The question is at which pressure the lattice parameter b of H3C4N (P-1) reaches 8.279 Å, within 0.020 Å. We answer it with rVV10 calculations in Quantum ESPRESSO 7.5. The available runs are at 0, 0.5, 1 and 1.5 GPa only.

The first calculation is at 1.5 GPa, and it gives 8.119 Å. We are too low at the moment. We know that pressure usually shortens the lattice parameters. That points to 0.5 GPa, which gives 8.331 Å.

With the target between 0.5 GPa and 1.5 GPa, we pick 1 GPa in the middle range and get 8.225 Å. Between 0.5 GPa and 1 GPa, which are neighbours, the result passes through 8.279 Å. Still, neither run is within the tolerance. We report 0.5 GPa as the closest, at 8.331 Å. A straight line between the two points gives about 0.75 GPa for the target.